This study searches 8 crystals of three elements for a Debye temperature of 426 K within 10 K. Each candidate is evaluated in turn with PET-MAD-S 1.6+D3(BJ) as implemented in UPET.

Previously computed values of the volume per atom are collected for all candidates in the following table.

```
candidate  structure  volume per atom (Å³)
Al2SbAs        P-4m2                 25.73
Mg5Te4S        I-4m2                 30.61
GePbC2         P-4m2                 14.91
Al4N3F3           C2                  9.59
Hg4TeSe3       P-43m                 30.63
GaAgSe2        I-42d                 24.41
GeSnTe4          I-4                 34.98
TaAgO3         Fd-3m                 13.98
```

In the case of crystals of three elements, earlier work shows that a larger volume per atom is largely associated with a lower Debye temperature, and the search is steered accordingly.

We begin with Al4N3F3, for which the Debye temperature is 789 K. With the value too high, a larger volume per atom is sought, and GaAgSe2 (24.41 Å³) is selected. It returns 194 K. Since the result lies below the target, the next candidate should have a smaller volume per atom. The choice is GePbC2 (14.91 Å³), giving 425 K. Agreement with 426 K is achieved within the tolerance, identifying this crystal as the one sought.